## Screening of films that contain oxygen for a given electron affinity

Which of 12 films that contain oxygen reaches an electron affinity of 1.685 eV, within 0.200 eV? We answer by computing candidates in turn with PBEsol in VASP.

For each candidate, the band gap is known from previous calculations. These values are shown below.

```
candidate         crystal structure    film  band gap (eV)
Ca3CdO4(110)                 P4/mmm   4.8 Å            1.9
LiBO2(010)                   P2_1/c  10.9 Å            5.3
MgTiO3(0001)                    R-3  18.5 Å            3.5
La2LuYO6(11-20)                P3m1   3.8 Å            2.9
In2O3(010)                     Pbcn   5.5 Å            0.7
TaFeO4(001)                  P2_1/c   5.1 Å            0.2
Ca2PbO4(010)                   Pbam   9.7 Å            1.7
HfSiO4(110)                I4_1/amd   7.0 Å            4.3
Li5AlO4(010)                   Pmmn   9.6 Å            3.3
PbCO3(010)                     Pnma   7.7 Å            3.6
MgZn2CdO4(11-20)               P3m1   6.6 Å            1.3
Bi2TeO2(101)                 I4/mmm   7.6 Å            0.9
```

In earlier results for films that contain oxygen, a larger band gap usually accompanies a smaller electron affinity. Candidates are chosen with this in mind.

Bi2TeO2(101) is calculated first. The result is 3.196 eV. The value lies above the target, so we move to a larger band gap. La2LuYO6(11-20) has 2.9 eV and gives 1.554 eV. The target, 1.685 eV, is thus met by this crystal. In total the search took two runs.